Search among 13 films that contain indium for a surface energy of 0.71 J/m², within 0.03 J/m². Each candidate is calculated separately with PBE, using VASP. For each candidate, the mean nearest-neighbour distance is already available from previous calculations:

| candidate | crystal structure | film | mean nearest-neighbour distance (Å) |
|---|---|---|---|
| Al2GaIn2P5(010) | Cm | 8.0 Å | 2.40 |
| InP(10-10) | NiAs type | 10.1 Å | 2.75 |
| InN(10-10) | wurtzite | 6.2 Å | 2.09 |
| GaIn2Te3(100) | Immm | 8.7 Å | 2.92 |
| ScInO3(100) | C2/m | 5.8 Å | 2.07 |
| GaIn5As6(010) | Cm | 13.0 Å | 2.60 |
| InAs(010) | rock salt | 8.2 Å | 2.75 |
| In2Ni(101) | I4/mcm | 4.2 Å | 2.64 |
| Al3Ga2InSb6(10-10) | P31m | 13.3 Å | 2.69 |
| ZnAlInS4(11-20) | R3m | 4.0 Å | 2.35 |
| ScInCdO4(11-20) | R3m | 7.0 Å | 2.09 |
| Al2GaIn2As5(11-20) | R3m | 8.4 Å | 2.52 |
| InAgSn(11-20) | P3m1 | 8.5 Å | 2.92 |

For films that contain indium, earlier results indicate that the surface energy is mostly lower where the mean nearest-neighbour distance is larger. The choice of candidates follows this trend.

1. The search begins with InAgSn(11-20), which gives 0.30 J/m².
2. The value is below the target. The next candidate, Al2GaIn2P5(010), has a smaller mean nearest-neighbour distance of 2.40 Å and yields 0.69 J/m².

This is the crystal that was looked for. The search took two runs.